For NiCu (R-3m), we look for the pressure giving a volume per atom of 10.476 Å³, accepting results within 0.010 Å³. The calculations use PBEsol in SIESTA 5.4.2. Calculations can be carried out only at 0, 2, 4 and 6 GPa, so any answer is restricted to these settings.

We start at 0 GPa, which gives 10.736 Å³. Because pressure lowers the volume per atom and the current value is too high, the workflow selects 2 GPa as the next setting. It returns 10.644 Å³.

A linear estimate from the last two results puts the target at roughly 5.7 GPa, so the next run is at 6 GPa. It gives 10.472 Å³. That is within the tolerance of the target value, and no further runs are needed.